Notes on pressure and the target minimum direct gap of SiC (zinc blende)

The minimum direct gap of SiC (zinc blende) should come to 5.69 eV (tolerance 0.01 eV). The pressure is varied, and each setting is calculated with G0W0@PBE in VASP. All calculations start from structures relaxed with PBEsol. Runs can be done only at 0, 5, 10 and 15 GPa.

First run at 5 GPa: 5.66 eV. Too low so far, and one run does not show which way to go. A second run at 0 GPa gives 5.62 eV. On a linear estimate the target lies at about 8.8 GPa. The closest setting that can be run is 10 GPa: 5.69 eV. Target reached, and the search ends after three runs.